We used Quantum ESPRESSO 7.5 with PW91 to work out which biaxial strain in the (001) plane gave Ti2Cd (I4/mmm) a Fermi velocity of 2.63 ×10⁵ m/s, allowing 0.02 ×10⁵ m/s either way. We did not relax the structures in these runs. That had been done beforehand with PBEsol. Only the settings -0.8, 0, +0.8 and +1.6 % are admissible for the calculations.

We opened with a run at 0 %. It returned 2.87 ×10⁵ m/s. Since the result was too high and one run said nothing about the direction, the next run went at +0.8 %. It came out at 2.76 ×10⁵ m/s.

A straight line through the last two runs reached the target at about +1.75 %. The nearest setting available was +1.6 %, and it gave 2.63 ×10⁵ m/s. This was close enough to 2.63 ×10⁵ m/s, so no further runs were needed.

Here are all the runs we just went through, in the order we did them.

| strain (%) | mean Fermi velocity (×10⁵ m/s) |
|---|---|
| 0 | 2.87 |
| 0.8 | 2.76 |
| 1.6 | 2.63 |